Memo: shear strain between [001] and [100] needed to reach a target mean nearest-neighbour distance for Sr2FeNiO6 (P4/mmm)

Question: at which shear strain between [001] and [100] does the mean nearest-neighbour distance of Sr2FeNiO6 (P4/mmm) reach 2.0744 Å, within 0.0004 Å? Calculations with MACE-MPA-0 in MACE are used to answer it. Only the following settings can be checked: 0, +1.12, +2.25 and +3.38 %.

Starting at 0 % yields 2.0776 Å.
Run one was made at the end of the range and returned too high a value. That leaves settings on one side only. +1.12 % comes next and gives 2.0747 Å.
That is within tolerance of the target, so the search stops here.